Among 9 point defects in crystals that contain indium, one with a substitution energy of -1.0 eV, within 0.1 eV, is sought. The substitution energy is obtained with r2SCAN in the unnamed code, one candidate per run. Earlier calculations provide the distance to the site's neighbours of all candidates. They are collected in the table below.

```json
[
  {"candidate": "LiInSe2", "crystal structure": "I4_1/amd", "defect": "Cl-doped, cell of 32 atoms", "mean distance to neighbours (Å)": 2.86},
  {"candidate": "InP", "crystal structure": "rock salt", "defect": "S-doped, cell of 32 atoms", "mean distance to neighbours (Å)": 2.79},
  {"candidate": "In3Ni2", "crystal structure": "P-3m1", "defect": "Cu-doped, cell of 30 atoms", "mean distance to neighbours (Å)": 2.78},
  {"candidate": "InSb", "crystal structure": "zinc blende", "defect": "Au-doped, cell of 32 atoms", "mean distance to neighbours (Å)": 2.68},
  {"candidate": "KInP2S7", "crystal structure": "C2", "defect": "Ge-doped, cell of 33 atoms", "mean distance to neighbours (Å)": 2.22},
  {"candidate": "GaIn2AsP2", "crystal structure": "Cm", "defect": "Hg-doped, cell of 36 atoms", "mean distance to neighbours (Å)": 2.56},
  {"candidate": "GaInSb2", "crystal structure": "R3m", "defect": "Cd-doped, cell of 32 atoms", "mean distance to neighbours (Å)": 2.76},
  {"candidate": "InAgS2", "crystal structure": "I-42d", "defect": "Zn-doped, cell of 32 atoms", "mean distance to neighbours (Å)": 2.33},
  {"candidate": "AlInIr6", "crystal structure": "P4/mmm", "defect": "Au-doped, cell of 32 atoms", "mean distance to neighbours (Å)": 2.83}
]
```

The candidates are point defects in crystals that contain indium. For such point defects in crystals that contain indium, earlier results link a larger distance to the site's neighbours with a lower substitution energy in most cases. The choice relies on this link.

For the first candidate, Cu-doped In3Ni2, the substitution energy comes out as 0.4 eV.

The value exceeds the target, so the search moves to a larger distance to the site's neighbours. Au-doped AlInIr6, at 2.83 Å, gives 0.1 eV.

Above target. Next is Cl-doped LiInSe2, chosen for its larger distance to the site's neighbours (2.86 Å), with the result -1.0 eV.

The result matches the target of -1.0 eV within the tolerance, so this crystal is the one sought.